Identification of a crystal with a specified formation energy among crystals that contain tantalum

For 14 crystals that contain tantalum, the task is to find one whose formation energy equals -2.6172 eV/atom within 0.1000 eV/atom, by calculating the formation energy of single candidates in VASP with HSE06.

The following values of mean nearest-neighbour distance were taken from earlier calculations on the candidates.

| candidate | structure | mean nearest-neighbour distance (Å) |
|---|---|---|
| TaP | rock salt | 2.51 |
| Ta2O5 | C2/c | 1.89 |
| Ba2TaBiO6 | C2/m | 2.17 |
| SrTaNO2 | P4mm | 2.08 |
| TaCo2Ru | P4/mmm | 2.60 |
| LiTa2AgO6 | R3 | 1.99 |
| LiTaO3 | R3c | 1.94 |
| TaCuAg2Te4 | P-42m | 2.65 |
| TaNO | P2_1/c | 2.02 |
| Ba2ScTaO6 | Fm-3m | 2.19 |
| TaVBi2O8 | P2/c | 1.87 |
| TaNbC2 | P-6m2 | 2.22 |
| Ta2ZnO6 | P4_2/mnm | 1.99 |
| Sr2TaAlO6 | P4/mmm | 2.10 |

In earlier results for crystals that contain tantalum, the mean nearest-neighbour distance and the formation energy mostly rise together: a larger mean nearest-neighbour distance goes with a higher formation energy. This trend is used in selecting the next candidate. Ta2O5 was calculated first and yielded -2.9555 eV/atom. To bring the value up, the next pick had a larger mean nearest-neighbour distance. It was Ta2ZnO6, whose mean nearest-neighbour distance was 1.99 Å, and the result was -2.6651 eV/atom. The value falls within the tolerance, so the search was stopped at this crystal.